The question is which of 11 crystals that contain magnesium has a band gap of 1.56 eV, within 0.10 eV. The band gap is calculated for one candidate at a time with LDA in SIESTA 5.4.2. Before these calculations, all structures were relaxed with PBEsol. The candidates and their known mean atomic masses are listed below.

| candidate | mean atomic mass (u) |
|---|---|
| MgPb2Se3 (P-3m1) | 113 |
| MgZnSi2N4 (Pc) | 25 |
| Mg5TeS4 (I-4m2) | 38 |
| LiMg6GaO8 (P4/mmm) | 22 |
| Mg2TiGeO6 (R3) | 27 |
| MgGeO3 (C2/m) | 29 |
| Mg4Ta2O9 (P3) | 40 |
| MgSc2O4 (R3m) | 25 |
| MgZrZnRu (F-43m) | 70 |
| Mg3Ag (P6_3/mmc) | 45 |
| Mg2CuO3 (P-3m1) | 27 |

Among crystals that contain magnesium, a higher mean atomic mass mostly goes with a smaller band gap. This rule comes from earlier results. It is used to pick the next candidate.

First, MgZrZnRu is calculated. It gives 0.00 eV. The result falls short. Next comes Mg4Ta2O9, with a lower mean atomic mass of 40 u. The calculation gives 0.00 eV. This is below the target. The next candidate should have a lower mean atomic mass. The choice is LiMg6GaO8 (22 u), which gives 2.50 eV. The linear estimate from the last two results is a mean atomic mass of roughly 29 u. MgGeO3, with 29 u, is the closest of those left, and its result is 2.45 eV. The value is too high. The search moves to a higher mean atomic mass. For Mg5TeS4, with 38 u, the result is 1.58 eV. The crystal matches the target within the tolerance. No further candidates are needed.